The search covers 10 crystals of four elements for a mean nearest-neighbour distance of 3.08 Å, within 0.03 Å. Each candidate is run separately with PBE+D3(BJ) in VASP. Already known for all candidates is the mean atomic mass:

```
candidate,structure,mean atomic mass (u)
Sb8Te5SeS6,Pm,94.2
TaNbV2Se10,Cm,83.2
In3TeSeS,Cm,97.2
MgAl2SnO6,P-3m1,29.3
GeSn2Se4S2,Cm,76.7
V2Sn3Se2S8,P3m1,58.2
TiSn2SeS5,P3m1,58.3
ReMoSeS3,P3m1,76.2
ZnAl2SnO6,P-3m1,33.4
Rb2CdI3Cl,Immm,99.9
```

The choice is guided by earlier results for crystals of four elements: a higher mean atomic mass has mostly come with a larger mean nearest-neighbour distance.

Starting with TaNbV2Se10, the calculated mean nearest-neighbour distance is 2.31 Å. Since the result falls short of the target, the next candidate is chosen with a higher mean atomic mass. This is Rb2CdI3Cl, with a mean atomic mass of 99.9 u, and its calculation yields 3.06 Å. This crystal is the one the search was looking for.